**Searching crystals of space group P-62m that contain arsenic for a wanted net spin moment per atom**

Question: which of 13 crystals of space group P-62m that contain arsenic reaches a net spin moment per atom of 1.315 μB, to within 0.030 μB? Candidates are run one after another with PBE in the unnamed code.

The volume per atom of every candidate is already known from earlier calculations:

\begin{tabular}{lr}
\hline
candidate & volume per atom (Å³) \\
\hline
CrPtAs & 15.938 \\
FeReAs & 13.189 \\
CrCoAs & 12.964 \\
Mn2As & 13.486 \\
Mn3Ni3AsP2 & 12.062 \\
MnRuAs & 14.803 \\
CrFeAs & 12.960 \\
CrNiAs & 13.470 \\
MnFeAs & 13.006 \\
Mn3Pd3AsP2 & 14.977 \\
CrCuAs & 15.220 \\
Mn3Co3Sb2As & 14.547 \\
Mn3Cu3AsP2 & 13.264 \\
\hline
\end{tabular}

The choice is guided by earlier results for crystals of space group P-62m that contain arsenic, where the net spin moment per atom is mostly larger when the volume per atom is larger.

First up is Mn3Co3Sb2As. Its net spin moment per atom comes out at 1.062 μB. The result is below the target, so the next candidate should have a larger volume per atom. CrCuAs, with 15.220 Å³, comes out at 1.295 μB. That matches the target of 1.315 μB, so the search ends here.